This search asks at which pressure the band gap of Sn3N4 (Fd-3m) reaches 0.95 eV, within 0.03 eV. r2SCAN calculations in GPAW answer it. The data set contains runs at 0, 3, 6, 9 and 12 GPa only.

A first run at 9 GPa returns 1.38 eV. Since the value is too high and one run gives no direction, the next run goes to 6 GPa. It returns 1.24 eV. A straight line through the two latest runs hits the target at roughly -0.2 GPa. At 0 GPa, the nearest available setting, the result is 0.94 eV. This value falls within the tolerance of the target, so the search ends here after three runs.